**Selecting among crystals of space group P3m1 that contain sulfur by elastic constant C44**

Target: an elastic constant C44 of 21 GPa, within 1 GPa, among 15 crystals of space group P3m1 that contain sulfur. Each candidate is calculated with r2SCAN+rVV10 in the unnamed plane-wave code, one after the other. The following table lists the formation energy for each candidate, taken from earlier calculations.

\begin{tabular}{lr}
\hline
candidate & formation energy (eV/atom) \\
\hline
Al4TeSe2S & -0.741 \\
CdSn2Se2S & -0.522 \\
In4TeSe2S & -0.600 \\
GaIn3Se3S & -0.666 \\
Sn3TeSeS & -0.392 \\
Al4Se3S & -0.874 \\
InGe2BiS5 & -0.445 \\
In4Se3S & -0.674 \\
Zr2SeS3 & -1.802 \\
ScInGe2S5 & -0.923 \\
Hf2SeS3 & -1.796 \\
TiSnSeS3 & -1.012 \\
Pb3TeSeS & -0.621 \\
GeSn2Se2S & -0.361 \\
InGe2SbS5 & -0.410 \\
\hline
\end{tabular}

The choice of candidate follows a trend from earlier results for crystals of space group P3m1 that contain sulfur: where the formation energy is higher, the elastic constant C44 is mostly higher as well.

The first candidate is Zr2SeS3, with an elastic constant C44 of 10 GPa. The result is too low, so the next candidate has a higher formation energy: TiSnSeS3, with −1.012 eV/atom. It gives 10 GPa. Since the value is below the target, a crystal with a higher formation energy is chosen next. This is In4TeSe2S, at −0.600 eV/atom, and it gives 10 GPa. To raise the result, the search moves to a higher formation energy, choosing GeSn2Se2S (−0.361 eV/atom). Its result is 31 GPa. Drawing a straight line through the last two results places the target near a formation energy of −0.475 eV/atom. Next is InGe2BiS5 (−0.445 eV/atom), which gives 16 GPa. Too low. The next candidate, Sn3TeSeS, has a higher formation energy of −0.392 eV/atom and gives 20 GPa. That is within the tolerance, which ends the search with this crystal.